### Pressure as a control parameter for the minimum optical phonon frequency of HfO2 (P4_2/nmc)

For HfO2 (P4_2/nmc), the pressure is sought at which the minimum optical phonon frequency comes to 106.59 cm⁻¹, with a tolerance of 3.00 cm⁻¹. The runs are PBE calculations performed in Quantum ESPRESSO. The available runs are restricted to 0, 2.5, 5 and 7.5 GPa, and no intermediate settings can be computed.

A first calculation at 0 GPa gives 54.36 cm⁻¹. The search began at an extreme of the available settings. The value obtained there was too low, which leaves only settings on one side. Of these, 5 GPa is taken next and gives 96.64 cm⁻¹. The last step was in the correct direction but too small. A further step to 7.5 GPa yields 107.70 cm⁻¹. With this result inside the tolerance, the search ends.